For Ba2ZrTiO6 (Fm-3m), we look for the biaxial strain in the (110) plane at which the volume per atom comes to 13.078 Å³, within 0.030 Å³. Each run is a calculation with LDA+U+SOC in the unnamed plane-wave code. Calculations are available only at the following settings: -1.6, -0.8, 0, +0.8 and +1.6 %.

We start at +0.8 % and obtain 13.346 Å³. The value so far is too high. Since stretching a crystal usually gives it more volume, the next setting should lie on the side this indicates, so we try -0.8 %. It gives 13.065 Å³. With 13.065 Å³ at -0.8 %, the target of 13.078 Å³ is reached, after two runs in all. For exactly 13.078 Å³, interpolation between the runs gives about -0.726 %.